The question is which of 9 crystals that contain cadmium has an elastic constant C12 within 1.00 GPa of 20.32 GPa. Calculations with PBE+D3(BJ) in the unnamed code are made for one candidate after another. The table below lists the formation energy for each candidate. The values come from earlier calculations.

\begin{tabular}{lr}
\hline
candidate & formation energy (eV/atom) \\
\hline
ZnCd3Br2Cl6 (P3m1) & -1.154 \\
Cd2PCl (R3m) & -0.353 \\
CdSe (rock salt) & -0.501 \\
CdCl2 (R-3m) & -1.210 \\
Cd2BrCl3 (P3m1) & -1.172 \\
Zn3CdBr2Cl6 (P3m1) & -1.140 \\
CdPbI4 (P3m1) & -0.894 \\
MgCdPI (P3m1) & -0.486 \\
CdPbI4 (R-3m) & -0.894 \\
\hline
\end{tabular}

For crystals that contain cadmium, earlier results link formation energy and elastic constant C12. Those with a higher formation energy mostly have a higher elastic constant C12. This relation guides the choice.

The search starts with Cd2PCl, which gives 47.44 GPa. The result is above the target. The next candidate, Zn3CdBr2Cl6, has a lower formation energy of −1.140 eV/atom and gives 29.72 GPa. Since the result lies above the target, a crystal with a lower formation energy is taken next: CdCl2, at −1.210 eV/atom, which gives 20.76 GPa. With this result, the target of 20.32 GPa is met within the tolerance. The crystal sought has thus been found.